This section describes a search for the pressure that brings the mean nearest-neighbour distance of Sr2NbInO6 (Fm-3m) to 2.1713 Å, within 0.0009 Å. All runs use PET-OMat-S+D3(BJ) in UPET. Calculations are available only at the following settings: 0, 1.5, 3 and 4.5 GPa.

A first calculation is carried out at 0 GPa. It gives 2.1891 Å. The present value is too high. As pressure usually brings the atoms closer together, the appropriate next setting is 1.5 GPa. The calculation at this setting gives 2.1829 Å.

From the last two points, a linear estimate puts the target at roughly 4.3 GPa. Using 4.5 GPa, the nearest available setting, the calculation gives 2.1713 Å. This is sufficiently close to 2.1713 Å, and the search concludes at this point.